We want the biaxial strain in the (10-10) plane at which Rh2O3 (R-3c) has a strain normal to the plane of 1.65 %, give or take 0.20 %. The runs below use MACE-MPA-0+D3(BJ) in MACE 0.3.16. Only the following settings are available for the runs: -1.5, -0.75, +0.75 and +1.5 %.

The run at +0.75 % is the starting point, and it yields −0.76 %.

The value so far is too low. Since a crystal that is stretched in a plane usually gets thinner across it, the next setting to try is −0.75 %, and that gives 0.80 %.

A linear estimate from the last two runs says about −1.57 %. So the next run is at −1.5 %, the nearest available, giving 1.60 %.

That meets the target within the tolerance, and the search ends here.